Using LAMMPS 22 Jul 2025 and EAM, the minimum optical phonon frequency is calculated for candidates from a set of 15 crystals of the Cu3Au type, one at a time, until a value within 3.00 cm⁻¹ of 130.03 cm⁻¹ is found. Earlier calculations give the following values of mean nearest-neighbour distance for the candidates.

| candidate | mean nearest-neighbour distance (Å) |
|---|---|
| CoCu3 | 2.5438 |
| Au3Pb | 3.0502 |
| AuPd3 | 2.7849 |
| Cu3Pt | 2.5553 |
| Ni3Pt | 2.5299 |
| CoNi3 | 2.4933 |
| Ti3Cu | 2.8504 |
| Ag3Pd | 2.8485 |
| TiAg3 | 2.9028 |
| TaW3 | 2.9174 |
| Fe3Pd | 2.6172 |
| Cu3Ag | 2.6574 |
| AlAg3 | 2.8784 |
| Co3Pd | 2.5888 |
| Co3Pt | 2.5598 |

For crystals of the Cu3Au type, earlier results indicate that mean nearest-neighbour distance and minimum optical phonon frequency mostly move in opposite directions: a larger mean nearest-neighbour distance goes with a lower minimum optical phonon frequency. This relation is used to select candidates.

1. Starting with AlAg3, the calculation yields a minimum optical phonon frequency of 107.38 cm⁻¹.
2. Since the value falls short of the target, the search moves to a smaller mean nearest-neighbour distance. AuPd3, at 2.7849 Å, gives 111.06 cm⁻¹.
3. Below target. Selecting a smaller mean nearest-neighbour distance: Cu3Ag, mean nearest-neighbour distance 2.6574 Å, result 128.43 cm⁻¹.

The search is complete: the crystal sought has been identified after three runs.